Calculations with MACE-MPA-0 in MACE are run on 12 crystals of space group R32 in turn. The aim is a maximum zone-centre phonon frequency without LO shift of 744 cm⁻¹. The tolerance is 20 cm⁻¹. The mean atomic mass of every candidate is already known and is listed below.

```
candidate  mean atomic mass (u)
Pt6TeSe5                  141.1
PbGeO3                     65.6
KLiNb2Se6                  70.6
Sc2PbB2S7                  45.3
KLiNb2O6                   32.8
SrAl2PbO6                  44.5
Sc2TiBiO6                  44.3
Sc2NbPbO6                  48.6
Zn6TeSe5                   76.2
LaScAl2O6                  33.4
KLiNb2S6                   42.4
LaYSc2O6                   41.4
```

In earlier results for crystals of space group R32, the mean atomic mass and the maximum zone-centre phonon frequency without LO shift mostly move in opposite directions. Candidates with a higher mean atomic mass are therefore expected to have a lower maximum zone-centre phonon frequency without LO shift. This guides the choice.

The first candidate is Sc2TiBiO6. Its maximum zone-centre phonon frequency without LO shift comes out as 630 cm⁻¹.

This result is too low. The next candidate therefore has a lower mean atomic mass. It is KLiNb2O6, with a mean atomic mass of 32.8 u. Its result is 865 cm⁻¹.

Fitting a straight line to the last two results gives a mean atomic mass of about 38.7 u. Of the candidates left, LaYSc2O6 is closest, with 41.4 u. It yields 664 cm⁻¹.

Since the value is too low, the next crystal needs a lower mean atomic mass. LaScAl2O6 has a mean atomic mass of 33.4 u. Its calculated value is 737 cm⁻¹.

Its result matches the target of 744 cm⁻¹ within the tolerance. This crystal is the one sought.